I wanted to know at which thickness of a hydrogen-capped film with (110) faces the ionisation energy of SiC (zinc blende) would come to 5.021 eV, within 0.010 eV. This was worked out with PBEsol calculations in GPAW 26.7.0 with local orbitals. The crystal structures used here had been relaxed beforehand with PBE. Because runs were possible at 4.6, 7.7, 10.8 and 13.9 Å only, the search was restricted to this set of settings.

I started at 10.8 Å, which gave 4.981 eV. The value was below the target. Since one run could not show the direction, a second run was made at 13.9 Å, which gave 4.966 eV. The change moved away from the target, so I went to the other side, to 7.7 Å. It gave 5.023 eV. This was within the tolerance of the target, so the search ended.